**Screening crystals that contain cobalt for a given net spin moment per atom outside the frozen 4f shells**

Which of 15 crystals that contain cobalt has a net spin moment per atom outside the frozen 4f shells of 0.12 μB, within 0.03 μB? The net spin moment per atom outside the frozen 4f shells is calculated with PBE in VASP, one candidate at a time. The table lists the volume per atom for each candidate, taken from earlier calculations.

```
candidate	structure	volume per atom (Å³)
TmCo12B6	R-3m	9.8
Sm2Fe8Co13B6	Fm-3m	10.8
TmCo4C	P6/mmm	11.9
Pr3Al4Co4	Cmcm	19.0
Pr3CoGe3	C2/m	23.3
PrCoBi	Pnma	23.1
Tb4CoP	P4/mcc	24.1
Tb3Co4Ge4	Fmm2	17.4
Tb2Zr2Co3P8	P-4m2	16.1
TbGa3Co2	Cmcm	15.9
HoCo9Si2	I4_1/amd	12.1
DyCo2Ir	R-3m	15.5
Tb4CoAg	F-43m	24.8
Pr2Cr3Co14	R-3m	13.0
Sm3Co7C2	P6_3/mmc	13.2
```

Earlier results for crystals that contain cobalt show that those with a larger volume per atom mostly have a smaller net spin moment per atom outside the frozen 4f shells, and this guides the choice.

Calculated first, Tb4CoAg gives a net spin moment per atom outside the frozen 4f shells of 0.00 μB. The value falls short, so the next candidate has a smaller volume per atom: Pr3CoGe3 (23.3 Å³), giving 0.00 μB. Since the value is too low, PrCoBi follows, with its smaller volume per atom of 23.1 Å³. The result is 0.12 μB. It is therefore the crystal that was sought, and no further candidates need checking.